Calculations with LDA in SIESTA 5.4.2 are used to find the pressure at which ZnSiN2 (Pna2_1) has a lattice parameter c of 4.9629 Å, to within 0.0060 Å. Calculations are available for 0, 5, 10, 15 and 20 GPa only.

The first calculation, at 0 GPa, results in 4.9917 Å. It is known that pressure usually shortens the lattice parameters. As the current value is too high, 10 GPa is run next and gives 4.9290 Å. A linear estimate from the last two runs places the target at about 4.6 GPa, so the nearest available setting, 5 GPa, is used. It gives 4.9589 Å. This is within the tolerance, and the search is ended.